### Which share of I replaced by H gives NaI (rock salt) the wanted Debye temperature

The aim is the share of I replaced by H at which the Debye temperature of NaI (rock salt) comes to 184 K, within 9 K. The runs use PBEsol in VASP. Calculations are available only at 0, 25, 50, 75 and 100 %.

A first calculation at 75 % returns 285 K.

The value lies above the target. With one point the direction is unknown, so a second run follows at 100 %, giving 513 K.

That moved away from the target, so the search turns to 50 % on the other side, which gives 217 K.

The direction was right, the step too small. At 25 %, further along, the value is 183 K.

This is within the tolerance, so the search ends.

Between the runs, interpolation gives about 25.7 % for a value of exactly 184 K.